# Selection of a crystal with a target elastic constant C44 from crystals that contain magnesium

The target is an elastic constant C44 of 98 GPa, within 4 GPa, among 12 crystals that contain magnesium. The elastic constant C44 is obtained for one candidate at a time from MACE-MPA-0+D3(BJ) calculations in MACE.

The volume per atom of each candidate is known from earlier calculations and is listed below.

| candidate | structure | volume per atom (Å³) |
|---|---|---|
| Mg2Zn5O7 | R3m | 12.1 |
| Mg2Pb3SeS4 | R3m | 22.9 |
| MgHgO2 | R-3m | 13.5 |
| SrMgFeH6 | F-43m | 8.9 |
| MgGeO3 | R-3c | 11.0 |
| Mg2Si | antifluorite | 20.3 |
| MgHgS2 | P3m1 | 24.2 |
| CaMgPCl | R3m | 22.5 |
| LiMg2AlSe4 | I-42m | 24.3 |
| MgGeN2 | R-3m | 9.6 |
| MgZnCdSe3 | P3m1 | 25.9 |
| Li2MgO2 | P-3m1 | 8.5 |

The choice is guided by earlier results for crystals that contain magnesium, in which those with a larger volume per atom mostly have a lower elastic constant C44. The search begins with Mg2Si, which gives 34 GPa. With the value too low, SrMgFeH6 is chosen next for its smaller volume per atom of 8.9 Å³. Its result is 18 GPa. For SrMgFeH6, the result deviates further from the target, which the rule of thumb does not predict. Factors other than the volume per atom evidently contribute, and the search continues. As the value falls short of the target, the next candidate is chosen with a smaller volume per atom. This is Li2MgO2 (8.5 Å³), which yields 97 GPa. This crystal is the one looked for, and no further candidates need to be examined.